Finding a target volume per atom among crystals that contain indium

Among 13 crystals that contain indium, we seek one whose volume per atom is 13.56 Å³, to within 0.80 Å³. Runs in MACE with MACE-MPA-0 give the volume per atom candidate by candidate. The mean atomic mass of every candidate is already known:

```
candidate            mean atomic mass (u)
GaIn3SbAs3 (R3m)                    95.09
ScGa2InN4 (R3m)                     44.41
Mg2InPd (F-43m)                     67.46
GaIn3Sb3P (Amm2)                   101.30
KInSO (Pmm2)                        50.49
In8AgAu (C222)                     122.34
In3Ni9C (P4/mmm)                    68.05
YInSiGeO7 (P1)                      37.86
AlGa2InSb4 (P3m1)                   96.04
In2Ni3Au (P-3m1)                   100.45
In4As3N (P-43m)                     87.26
Y2ScInN4 (R3m)                      49.20
Zn3AlGa2In3O12 (Cm)                 42.81
```

Earlier results on crystals that contain indium guide the selection. Where the mean atomic mass is higher, the volume per atom is mostly larger as well.

We start with ScGa2InN4. Its volume per atom comes out as 10.97 Å³. That is too low, so the next candidate has a higher mean atomic mass: KInSO, at 50.49 u. It gives 24.71 Å³. The result exceeds the target. We move to a lower mean atomic mass and pick Y2ScInN4 (49.20 u), which gives 13.53 Å³. This crystal meets the target of 13.56 Å³. The search ends after three runs.